Sought is the crystal among 9 crystals of space group R3 with a minimum direct gap of 4.15 eV, within 0.20 eV. The minimum direct gap is calculated one candidate at a time with mBJ in VASP. Relaxation of the crystal structures had been carried out with PBE in advance.

Each candidate is listed below together with its known mean atomic mass.

```
candidate   mean atomic mass (u)
AlBi3O6                       75
AlGa3O6                       33
TiCd2GeO6                     44
In6SbAs4P                     95
Ga6SbAs4P                     73
Al6SbAs4P                     51
Li2ZrWO6                      38
NaLiTaNbO6                    40
Sc3InO6                       35
```

The choice is guided by a trend seen in earlier results for crystals of space group R3: as the mean atomic mass rises, the minimum direct gap mostly falls.

1. TiCd2GeO6 is calculated first, giving 3.92 eV.
2. Too low. A lower mean atomic mass is chosen next, that of NaLiTaNbO6 (40 u), which yields 4.08 eV.

The crystal sought is thus identified after two runs.